Among 8 crystals that contain zinc, we seek one with a bulk modulus of 71 GPa to within 5 GPa, calculating the bulk modulus with PET-OMat-S in UPET 0.3.1 for one candidate at a time.

For each candidate, the mean nearest-neighbour distance is already available from earlier calculations and is reported below.

<table>
<tr><th>candidate</th><th>mean nearest-neighbour distance (Å)</th></tr>
<tr><td>K6ZnTe4 (P6_3mc)</td><td>3.18</td></tr>
<tr><td>Mg4ZnCdO6 (P-3m1)</td><td>2.16</td></tr>
<tr><td>Mg3ZnSi4N8 (P1)</td><td>1.83</td></tr>
<tr><td>MgZn4Te2Se3 (R3m)</td><td>2.53</td></tr>
<tr><td>ZnHg3Se3S (R3m)</td><td>2.52</td></tr>
<tr><td>Sr2ZnPdSi6 (Cm)</td><td>2.63</td></tr>
<tr><td>HfZnN2 (I4_1/amd)</td><td>2.19</td></tr>
<tr><td>Mg2Zn2CdTe5 (Pm)</td><td>2.74</td></tr>
</table>

Previous results for crystals that contain zinc reveal an inverse correlation: those with a larger mean nearest-neighbour distance mostly exhibit a lower bulk modulus. This informs the order of evaluation.

We begin with HfZnN2, for which the bulk modulus is 179 GPa. The result is above the target, so Mg2Zn2CdTe5, with a larger mean nearest-neighbour distance of 2.74 Å, is calculated next and gives 37 GPa. A linear estimate based on the two latest results gives a mean nearest-neighbour distance of about 2.61 Å. The closest remaining crystal, Sr2ZnPdSi6 (2.63 Å), yields 73 GPa. The target is reproduced within the tolerance, and this crystal is accordingly selected.